Among 14 films that contain germanium, the one sought has an electron affinity of 4.04 eV, allowing 0.05 eV. Its electron affinity is obtained candidate by candidate with r2SCAN in the unnamed code. All structures were first relaxed with PBEsol. From earlier calculations, the band gap of every candidate is already known:

```
candidate,crystal structure,film,band gap (eV)
Ge2BiSbTe5(010),Cm,12.1 Å,0.57
Si2Ge4Sn3C(100),Imm2,4.0 Å,0.52
GeSnSb2Te5(010),Cm,12.2 Å,0.57
Hf2CoCuGe2(11-20),R3m,4.1 Å,0.21
GeSn4Te2S3(010),R3m,6.2 Å,0.50
Si3GeSnC3(11-20),R3m,6.7 Å,0.40
Si4GeC(11-20),P3m1,3.6 Å,0.73
Ge3Sn(11-20),P3m1,"6.2 Å, H-capped",2.04
Si2GeC(100),Pmn2_1,6.8 Å,0.48
Si4Ge3SnC2(010),Cm,3.6 Å,1.04
SiGe2Sn(11-20),P3m1,"4.1 Å, H-capped",2.86
ScGe2SbTe5(010),Cm,11.9 Å,0.90
HfPtGe2(100),Pmn2_1,3.8 Å,0.17
HfGeO4(001),I4_1/a,10.5 Å,4.43
```

In earlier results for films that contain germanium, crystals whose band gap is larger mostly had a smaller electron affinity. The search follows this rule within the family.

The search opens with ScGe2SbTe5(010), whose electron affinity comes out as 3.90 eV. Since the result falls short of the target, Ge2BiSbTe5(010) follows, its band gap being smaller at 0.57 eV. The result is 4.04 eV. The answer is Ge2BiSbTe5(010), whose result of 4.04 eV meets the target after two runs.